At which pressure does the mean nearest-neighbour distance of Nb2Ru9Mo (P4/mmm) come to 2.6960 Å, within 0.0008 Å? I used PBEsol calculations in SIESTA to find out. Only the settings 0, 2, 4 and 6 GPa are open to calculation here.

My first run was at 0 GPa, and the result is 2.7013 Å.
The current value is too high. From physics, pressure usually brings the atoms closer together. The next setting is therefore 2 GPa, and there the value is 2.6957 Å.
That result lies close enough to the target of 2.6960 Å, and the search stops after two runs.
Between the runs, an interpolation puts exactly 2.6960 Å at about 1.89 GPa.